This search looks for the strain along [001] under uniaxial stress that gives Zr3CN2 (Immm) a uniaxial stress of −4.4 GPa, within 0.8 GPa. All runs use PBE in SIESTA 5.4.2. Calculations can be done for -2, -1, +1 and +2 % and for no other settings.

The first run is at +1 %. It gives 3.8 GPa. More stretching needs more tensile stress. The value so far is too high. So −1 % is tried next. It gives −3.9 GPa. The value is within the tolerance. The target was −4.4 GPa. Runs made: two runs.